Using WC in Quantum ESPRESSO, we calculate the effective electron mass of 14 crystals of four elements, one at a time, until we find one at 0.256 mₑ within 0.040 mₑ. All calculations start from crystal structures relaxed with PBE. The table below gives the band gap for each candidate, taken from earlier calculations.

```
candidate	structure	band gap (eV)
KHf2BiO6	C2/m	3.042
Ba2TiSnO6	Amm2	1.823
HfAl2PbO6	Imm2	3.072
Y2Al3BN6	P3m1	1.137
Lu2SiGeO7	Cm	4.247
Mg2ZrSnO6	P4/mmm	0.658
Ba2TiPbO6	Amm2	0.508
AlIn2AsP2	P3m1	0.398
MgCd3Se2S2	Cmm2	1.009
HfSi2SnO8	I-4m2	2.510
Ca2ZrSnO6	P4/mmm	2.483
AlGa2AsP2	P3m1	1.066
Ba2TiPbO6	Fm-3m	1.268
MgZn3Cd2O6	P31m	0.551
```

Among crystals of four elements, a larger band gap usually goes with a larger effective electron mass, according to earlier results. This helps us decide which candidate to try next.

We begin with HfSi2SnO8, which gives 0.407 mₑ.

The result is above the target. We therefore move to a smaller band gap and try Ba2TiSnO6 (1.823 eV), which gives 0.417 mₑ.

Ba2TiSnO6 did not behave as the rule of thumb suggested: its result moved away from the target. So the band gap is not the whole story, and we keep searching. We are too high, which points to a crystal with a smaller band gap. With 1.268 eV, Ba2TiPbO6 (Fm-3m) fits, and it gives 0.365 mₑ.

The value lies above the target, so we turn to MgCd3Se2S2, whose band gap of 1.009 eV is smaller. It comes out at 0.115 mₑ.

A straight line through the last two results puts the target at a band gap of about 1.155 eV. Of the candidates left, Y2Al3BN6 comes nearest (1.137 eV), and it gives 0.244 mₑ.

That makes this crystal the one we wanted, and the search is done.